## Density of ZrHfO4 (P-4m2) as a function of strain along [001] under uniaxial stress

Task: find the strain along [001] under uniaxial stress at which ZrHfO4 (P-4m2) has a density of 8.05 g/cm³, give or take 0.01 g/cm³. Each run uses PBE in VASP 6.6.1. Runs are only possible at 0, +1, +2 and +3 %.

At +2 %, the starting point, the value is 7.98 g/cm³.

So far the value is too low. Since stretching a crystal usually lowers its density, the search moves to +1 %. The result is 8.05 g/cm³. This is within the tolerance, so the search ends.